The target was an elastic constant C33 of 97.29 GPa, within 10.00 GPa, among 12 crystals of space group P6/mmm. Each candidate was calculated separately with PET-OMAD-S in UPET. The following table gives the volume per atom of the candidates, as found in earlier calculations.

| candidate | volume per atom (Å³) |
|---|---|
| LaGa2 | 23.0 |
| SrGa2Pt3 | 18.0 |
| ZrB2 | 10.1 |
| CaHg5 | 25.3 |
| LaHg2 | 25.1 |
| ZnBe5 | 9.2 |
| TiB2 | 8.4 |
| InAg | 22.1 |
| ScBe5 | 10.3 |
| HfBe5 | 10.1 |
| NaCdC12 | 13.4 |
| LuH2Cl | 14.8 |

Among crystals of space group P6/mmm, a larger volume per atom had mostly gone with a lower elastic constant C33 in earlier results, and the candidates were chosen accordingly.

The first candidate, LaHg2, gave an elastic constant C33 of 62.86 GPa.

The value lay below the target. LaGa2, with a smaller volume per atom of 23.0 Å³, was calculated next and gave 75.71 GPa.

A linear estimate from the last two results placed the target near a volume per atom of 19.5 Å³. The closest remaining candidate was SrGa2Pt3, at 18.0 Å³, which gave 269.26 GPa.

Following a straight line through the two latest results, the target lay at a volume per atom of about 22.4 Å³. InAg, at 22.1 Å³, was the nearest of those left and gave 101.63 GPa.

This was the crystal that had been looked for, and the search ended.